**The strain along [1-100] under uniaxial stress that gives Co3Si (P6_3/mmc) a chosen transverse strain**

At which strain along [1-100] under uniaxial stress does the transverse strain of Co3Si (P6_3/mmc) reach 0.44 %? A deviation of 0.08 % is allowed. The runs use r2SCAN+rVV10 in the unnamed plane-wave code. The settings at which a calculation may be performed are restricted to -3, -1.5, +1.5 and +3 %.

At −3 %, the first run yields 0.82 %.

So far the result was too high. It is known that a crystal that is stretched in one direction usually shrinks across it. That pointed to −1.5 % as the next setting. The run gave 0.39 %.

The target is 0.44 %, and this is within the tolerance. We stop here.